### Screening crystals that contain cobalt for a target density of states near the Fermi level

Among 13 crystals that contain cobalt, a crystal with a density of states near the Fermi level of 0.761 states/eV per atom, within 0.030 states/eV per atom, was sought. Candidates were calculated one after another using AM05 in Quantum ESPRESSO 7.5. All structures used here had been relaxed beforehand with PBE. The table below gives the known mean atomic mass of each candidate.

<table>
<tr><th>candidate</th><th>structure</th><th>mean atomic mass (u)</th></tr>
<tr><td>TaCrCo</td><td>P3m1</td><td>97</td></tr>
<tr><td>ZrHfCo4Si4</td><td>Cmmm</td><td>62</td></tr>
<tr><td>TaCoRe</td><td>P3m1</td><td>142</td></tr>
<tr><td>FeCoB2</td><td>Pmn2_1</td><td>34</td></tr>
<tr><td>CoNi2Si6</td><td>P-3m1</td><td>38</td></tr>
<tr><td>La3CoBr3</td><td>Pm-3m</td><td>102</td></tr>
<tr><td>Co3Cu</td><td>R-3m</td><td>60</td></tr>
<tr><td>Ti3CoPd2Ge3</td><td>Amm2</td><td>70</td></tr>
<tr><td>CoPtSiGe</td><td>P2_1</td><td>89</td></tr>
<tr><td>CoPdSi2</td><td>P2_1/m</td><td>55</td></tr>
<tr><td>Co6WMo</td><td>P-6m2</td><td>79</td></tr>
<tr><td>CoPtB2</td><td>I-4m2</td><td>69</td></tr>
<tr><td>TiAl4Co</td><td>R-3m</td><td>36</td></tr>
</table>

Earlier results for crystals that contain cobalt showed that those with a higher mean atomic mass mostly had a higher density of states near the Fermi level. This guided the choice of candidates.

1. The search began with CoNi2Si6, whose density of states near the Fermi level came out as 0.194 states/eV per atom.
2. The result was below the target, so the next candidate had a higher mean atomic mass. This was TaCrCo (97 u), which gave 0.984 states/eV per atom.
3. The last two results, joined by a straight line, suggested a mean atomic mass of about 80 u. The next run was therefore for Co6WMo, at 79 u, and gave 0.827 states/eV per atom.
4. A straight line through the last two results put the target at a mean atomic mass of about 71 u. Of the remaining candidates, Ti3CoPd2Ge3 came nearest, with 70 u, and it gave 0.770 states/eV per atom.

With a result within the tolerance around the target of 0.761 states/eV per atom, this crystal was taken as the match after four runs.